**Minimum direct gap of MgO (rock salt) as a function of biaxial strain in the (110) plane**

We want to know the biaxial strain in the (110) plane at which MgO (rock salt) has a minimum direct gap of 4.231 eV, to within 0.030 eV. The runs below were done with PBEsol in VASP. Calculations are available only at the following settings: -1, 0, +1 and +2 %.

A first calculation at 0 % yields 4.650 eV. This value is too high. With only one run we cannot tell in which direction to move, so we try +2 % next and get 4.240 eV. This is within the tolerance, so the search stops here.